The task is to find, among 10 crystals of four elements, one whose minimum direct gap equals 1.388 eV within 0.100 eV. Calculations with GLLB-SC in GPAW are done one candidate at a time. The structures used here come from an earlier relaxation with PBE+D3(BJ). We already know the mean atomic mass of all candidates. It is listed below.

<table>
<tr><th>candidate</th><th>mean atomic mass (u)</th></tr>
<tr><td>SnPbAsP (R3m)</td><td>108</td></tr>
<tr><td>WMoTeSe3 (P2/m)</td><td>107</td></tr>
<tr><td>ZnPbSeS (P3m1)</td><td>96</td></tr>
<tr><td>Mo4TeSe6S (Pm)</td><td>85</td></tr>
<tr><td>CaMgPCl (R3m)</td><td>33</td></tr>
<tr><td>WMoSe2S2 (P-6m2)</td><td>84</td></tr>
<tr><td>ZrHfSe2S2 (Cm)</td><td>82</td></tr>
<tr><td>WMoSe2S2 (Pm)</td><td>84</td></tr>
<tr><td>Bi3SbTe3S3 (Pm)</td><td>123</td></tr>
<tr><td>HfTi2GeO8 (Pmm2)</td><td>40</td></tr>
</table>

Earlier results for crystals of four elements show a pattern. Those with a higher mean atomic mass mostly have a smaller minimum direct gap. This guides the choice of candidates.

A first calculation, for WMoSe2S2 (Pm), gives a minimum direct gap of 1.773 eV. The result lies above the target. We therefore turn to a crystal with a higher mean atomic mass: ZnPbSeS, at 96 u. Its value is 0.635 eV. A straight line through the last two results puts the target at a mean atomic mass of about 88 u. Of the remaining candidates, Mo4TeSe6S comes nearest, at 85 u. It gives 1.330 eV. With this result the target is met. The search ends here.